PET-OMat-S calculations in UPET, one candidate at a time, are used to find which of 10 crystals of three elements reaches a volume per atom of 20.5 Å³ within 0.7 Å³. Already known for all candidates is the mean atomic mass, shown below.

| candidate | structure | mean atomic mass (u) |
|---|---|---|
| AuSn2Sb2 | C2/c | 135.6 |
| VGaO4 | C2/m | 30.8 |
| TiVN2 | P4/mmm | 31.7 |
| ScCoRh | Imma | 68.9 |
| NiAuSn | I4/mmm | 124.8 |
| Ti2CoCu | P4mm | 54.6 |
| Si2GeN4 | R3m | 26.4 |
| FeCo3Si2 | C2/m | 48.1 |
| GaInAs2 | Cm | 83.6 |
| BaTiGa4 | P6/mmm | 77.3 |

For crystals of three elements, earlier results link a higher mean atomic mass mostly to a larger volume per atom. This guides the selection.

The calculation begins with Ti2CoCu and yields 13.8 Å³. The value is too low. GaInAs2, with a higher mean atomic mass (83.6 u), gives 26.6 Å³. A straight line through the last two results puts the target at a mean atomic mass of about 69.8 u. Of the remaining candidates, ScCoRh (68.9 u) comes nearest and gives 15.1 Å³. A linear estimate places the target near a mean atomic mass of 75.8 u. The closest remaining candidate, BaTiGa4 at 77.3 u, yields 22.2 Å³. No untried candidate has a mean atomic mass between 68.9 u and 77.3 u, the interval implied by the results so far and by the rule guiding the search. The search therefore ends without a match. The closest result is 22.2 Å³, for BaTiGa4.